**Finding the pressure at which Al4Sb2AsP (Pmm2) reaches a given band gap**

We searched for the pressure that brings the band gap of Al4Sb2AsP (Pmm2) to 0.52 eV within 0.01 eV, using LDA in GPAW. Runs are available only at 0, 2, 4 and 8 GPa.

At 0 GPa, the starting value is 0.61 eV. Since the first run was already at an end of the range and came out too high, all remaining settings lie on one side. 2 GPa is next and gives 0.59 eV.

A linear estimate from the last two runs puts the target at about 9.0 GPa, so we run the closest setting, 8 GPa, and get 0.49 eV. As the target falls between the results for 2 GPa and 8 GPa, the run at 4 GPa is next, with 0.56 eV. The search ends without a match. The target, 0.52 eV, lies between the results for the neighbouring settings 4 GPa and 8 GPa, yet both miss it by more than the tolerance. 8 GPa comes closest, at 0.49 eV. Linear interpolation puts the target near 6.3 GPa.